We determine the biaxial strain in the (001) plane at which the volume per atom of TiWN (Cm) reaches 11.78 Å³ to within 0.02 Å³, using r2SCAN calculations performed with VASP. Runs could be performed exclusively at -2.25, -1.5, -0.75 and 0 %, and no intermediate settings were considered.

At -1.5 %, the first result is 11.88 Å³. The value obtained so far is too high. Since stretching a crystal usually gives it more volume, the next run used -2.25 %, which gave 11.78 Å³. With this result inside the tolerance, the search is complete after two runs in total.